## Searching crystals that contain vanadium for a chosen longitudinal speed of sound

Candidates are calculated one after another until one has a longitudinal speed of sound of 3.149 km/s, within 0.090 km/s. The pool holds 12 crystals that contain vanadium. The method is SevenNet-l3i5 in SevenNet 0.13.0.

The mean nearest-neighbour distance of every candidate is known from earlier calculations. It is listed below.

| candidate | structure | mean nearest-neighbour distance (Å) |
|---|---|---|
| VCd2Ge | P4/mmm | 2.8738 |
| HfTiVN3 | P-3m1 | 2.1329 |
| Hf2NbVN4 | C2/m | 2.1627 |
| Zr2VN3 | Immm | 2.1772 |
| VCo2PdSi2 | P2_1/m | 2.3425 |
| V2C | CdI2 type | 2.0243 |
| Ta2VCN2 | P3m1 | 2.1661 |
| V6NiSn | Pm-3 | 2.3571 |
| V6NiGe | Pm-3 | 2.4074 |
| V6AlP | Pm-3 | 2.3865 |
| Li4VMnCo2P4 | I-42m | 2.3837 |
| VMo2C3 | P-6m2 | 2.1589 |

The choice of candidate follows a rule for crystals that contain vanadium. In earlier results, a larger mean nearest-neighbour distance mostly came with a lower longitudinal speed of sound.

1. The calculation for V6NiSn comes first. Its longitudinal speed of sound is 5.292 km/s.
2. The value is too high. The search moves to a larger mean nearest-neighbour distance. For VCd2Ge, with 2.8738 Å, the result is 3.203 km/s.

This crystal is the one that was looked for.